This search covers 8 crystals of space group P2. The target is a band gap of 2.3 eV, within 0.2 eV. r2SCAN+rVV10 calculations in VASP are run for one candidate at a time. The atomic positions and cell shapes were taken from a prior r2SCAN relaxation. The table below lists the mean atomic mass of each candidate, which is already known.

```
candidate   mean atomic mass (u)
Zr3WSi5Ge3                 67.99
TiSiO4                     23.32
TaAl2PO8                   32.82
ZrSiGeO6                   31.99
Hf2GeSnO8                  56.36
MgZnMo2O8                  34.13
MgCdMo2O8                  38.05
ZrTaWSi6                   69.39
```

Within crystals of space group P2, the mean atomic masses and band gaps from earlier results mostly move in opposite directions. A higher mean atomic mass thus points to a smaller band gap. This guides which candidate is tried next.

1. Candidate one is ZrTaWSi6. Its calculated band gap is 0.0 eV.
2. The result falls short of the target. So we choose Hf2GeSnO8, whose mean atomic mass is lower at 56.36 u. Its result is 3.7 eV.
3. The value is above the target. The next candidate needs a higher mean atomic mass. Zr3WSi5Ge3 has 67.99 u and gives 0.0 eV.

After three runs, the screening stops without a suitable crystal. The wanted mean atomic mass should lie between 56.36 u and 67.99 u, given the results and the rule that guided the search. No candidate left to try falls inside this window. The nearest value came from Hf2GeSnO8, with 3.7 eV.